Density of states near the Fermi level target across crystals of space group P-6m2 that contain iridium

Which of 12 crystals of space group P-6m2 that contain iridium has a density of states near the Fermi level of 0.418 states/eV per atom, within 0.020 states/eV per atom? Candidates are calculated one by one with PBE in GPAW 26.7.0. Volume per atom of the candidates, from earlier calculations:

```
candidate	volume per atom (Å³)
Mn3Al3IrSn	14.31
CuIr3	14.06
Mn6NiIr	11.29
Al3Cu3Ir2	14.86
Al6CuIr	15.67
Co2PdIrGe2	13.69
GaIr2As	16.67
Mn6PtIr	11.86
Ir4SiGe	14.30
Ni2Ir2SiGe	12.78
Ir3Mo	14.71
GaIr2Sb	18.29
```

Among crystals of space group P-6m2 that contain iridium, earlier results link a larger volume per atom to a lower density of states near the Fermi level in most cases. The search uses this to pick the next candidate. Starting with Ir3Mo, the density of states near the Fermi level comes out as 0.889 states/eV per atom. Result too high. Next candidate GaIr2Sb, volume per atom 18.29 Å³, larger than before. Result 0.397 states/eV per atom. This lies below the target. A crystal with a smaller volume per atom is tried next: Al6CuIr, at 15.67 Å³. The result is 0.337 states/eV per atom. Against expectation, Al6CuIr lands further from the target. So volume per atom is not the only factor. Result too low. Next candidate Al3Cu3Ir2, volume per atom 14.86 Å³, smaller than before. Result 0.414 states/eV per atom. That matches the target of 0.418 states/eV per atom, so this crystal is the answer. Search closed after four runs.